For In5As3P2 (Imm2), runs with GFN1-xTB in tblite search for the biaxial strain in the (010) plane that brings the volume per atom to 28.0 Å³, within 0.1 Å³. Runs are possible only at -1, 0, +1 and +2 %.

Starting at 0 % yields 27.4 Å³. Next is +1 %, chosen because stretching a crystal usually gives it more volume and the value so far is too low. It gives 27.7 Å³. A straight line through the last two runs reaches the target at about +2.0 %. The nearest available setting, +2 %, gives 28.0 Å³. The target of 28.0 Å³ is met within the tolerance, and the search is complete after three runs.